Among 10 single layers, we calculate the band gap of one candidate at a time with PBE+D3 in CP2K, looking for one within 0.200 eV of 2.026 eV.

From previous calculations, the candidates have these values of mean nearest-neighbour distance:

```json
[
  {"candidate": "AlClO", "mean nearest-neighbour distance (Å)": 2.02},
  {"candidate": "GaInSeS", "mean nearest-neighbour distance (Å)": 2.52},
  {"candidate": "InBi3Te4SeS", "mean nearest-neighbour distance (Å)": 2.94},
  {"candidate": "Cd2SbPS6", "mean nearest-neighbour distance (Å)": 2.32},
  {"candidate": "BN", "mean nearest-neighbour distance (Å)": 1.45},
  {"candidate": "SnSe2", "mean nearest-neighbour distance (Å)": 2.75},
  {"candidate": "In2TeSe", "mean nearest-neighbour distance (Å)": 2.77},
  {"candidate": "Sr2CuI2O2", "mean nearest-neighbour distance (Å)": 2.59},
  {"candidate": "SnSeS", "mean nearest-neighbour distance (Å)": 2.67},
  {"candidate": "GeSe2", "mean nearest-neighbour distance (Å)": 2.59}
]
```

For single layers, earlier results show that mean nearest-neighbour distance and band gap tend to move in opposite directions: a larger mean nearest-neighbour distance mostly means a smaller band gap. We use this to pick the next candidate. First up is SnSeS, and its band gap is 0.913 eV. The result is below the target, so we turn to a crystal with a smaller mean nearest-neighbour distance, namely Cd2SbPS6 (2.32 Å), which gives 1.360 eV. Since the value falls short, we look for a smaller mean nearest-neighbour distance and choose AlClO, with 2.02 Å. Its result is 5.853 eV. Here the search runs out of options. The results and the rule behind the search agree that the mean nearest-neighbour distance should lie between 2.02 Å and 2.32 Å, and no candidate we have not yet tried comes within those bounds. For comparison, Cd2SbPS6 got closest, at 1.360 eV.